### Matching a wanted band gap among crystals of space group C222

The search covers 10 crystals of space group C222. The goal is a band gap of 3.76 eV, within 0.10 eV. One by one, candidates get a G0W0@PBE calculation in VASP 6.6.1. The crystal structures were relaxed beforehand with a different method, PBE. The mean atomic mass of every candidate is already known. The table lists it.

| candidate | mean atomic mass (u) |
|---|---|
| Si2CO6 | 18.24 |
| TiSi2O6 | 22.23 |
| ZrSi3O8 | 25.29 |
| Ti2GeO6 | 29.37 |
| ZrGe3O8 | 36.43 |
| ZrTi3O8 | 30.23 |
| ZrHfTi2O8 | 41.12 |
| Ti2CO6 | 22.64 |
| Ti2SnO6 | 34.49 |
| TiC2O6 | 18.65 |

Among crystals of space group C222, a higher mean atomic mass mostly goes with a smaller band gap, according to earlier results. The search uses this to pick the next candidate.

The first candidate is Ti2CO6. Its band gap comes out at 5.38 eV. That is too high. So the next crystal should have a higher mean atomic mass. We pick Ti2GeO6, with 29.37 u. It gives 6.12 eV. The rule of thumb fails for Ti2GeO6. Its result lies further off. Clearly the mean atomic mass is not the only factor, so the search goes on. To bring the value down, we need a higher mean atomic mass. ZrGe3O8 has 36.43 u and gives 4.14 eV. Too high. ZrHfTi2O8 has a higher mean atomic mass, namely 41.12 u, so it comes next. It gives 3.78 eV. That is close enough to 3.76 eV. The search among the crystals ends here.